## Searching among crystals that contain lead for a crystal with a chosen bulk modulus

Calculations at the PET-OMat-S level in UPET are used here to find, one by one, which of 9 crystals that contain lead has a bulk modulus of 43.98 GPa, within 0.90 GPa.

Listed here is volume per atom for the candidates, as found in earlier calculations.

```
candidate          structure  volume per atom (Å³)
GeSnPb3                   Cm                37.860
Ba3SrPb4                  Cm                41.680
SnPb2Se3               P-3m1                29.274
CrPbO3      cubic perovskite                11.908
SnPb4TeSe4               R3m                30.636
LaZrGa2Pb2              Amm2                25.766
SnPbSbN                 P3m1                24.403
SiGePb2                  R3m                32.290
GePb6C                    Cm                30.832
```

Guiding the choice is a rule from earlier results for crystals that contain lead: as volume per atom rises, bulk modulus mostly falls.

The first candidate is GeSnPb3, with a bulk modulus of 30.39 GPa. Too low. Next is SiGePb2, whose volume per atom of 32.290 Å³ is smaller, with a result of 43.12 GPa. Being within the tolerance, this crystal concludes the search.